**PtGe2 (Pnnm): the thickness of a film with (100) faces that gives a chosen density of states near the Fermi level**

Goal: the thickness of a film with (100) faces at which the density of states near the Fermi level of PtGe2 (Pnnm) reaches 0.505 states/eV per atom, within 0.010 states/eV per atom. Calculations use PBE in GPAW. Calculations can be done for 5.8, 8.7, 11.7 and 14.6 Å and for no other settings.

First setting 14.6 Å. The value comes out as 0.435 states/eV per atom. An extreme setting was used for the first run. The value it gave was too low. The search can only move one way from there. 8.7 Å came next. It gave 0.612 states/eV per atom. The results at 8.7 Å and 14.6 Å lie on either side of the target. 11.7 Å sits between them and gives 0.501 states/eV per atom. This is close enough. The search is complete after three runs.